# Finding the biaxial strain in the (001) plane that gives Al2CoO4 (spinel) a target density

To find the biaxial strain in the (001) plane at which Al2CoO4 (spinel) has a density of 4.218 g/cm³ (within 0.006 g/cm³), I ran a series of PET-OMat-S calculations in UPET 0.3.1. Runs are possible at 0, +1.2, +2.4 and +3.6 % and at no other settings.

At 0 %, the calculation gives 4.296 g/cm³.

At this point the result is too high. It is known that stretching a crystal usually lowers its density, so the search moves to +2.4 %. This gives 4.216 g/cm³.

That is close enough to the target of 4.218 g/cm³, and the search concludes after two runs.